Target: a lattice parameter c of 15.421 Å for Ga3InSe3S (P3m1), with a tolerance of 0.060 Å. We vary the pressure and calculate each case with r2SCAN+D3(BJ) in VASP 6.6.1. Only 0, 1.5, 3, 4.5 and 6 GPa are possible settings for a run here.

The first calculation is at 4.5 GPa, and it gives 15.241 Å. So far the result is too low. The physics helps here: pressure usually shortens the lattice parameters. Following that, we run 3 GPa and obtain 15.448 Å. That is within the tolerance, so the search stops here.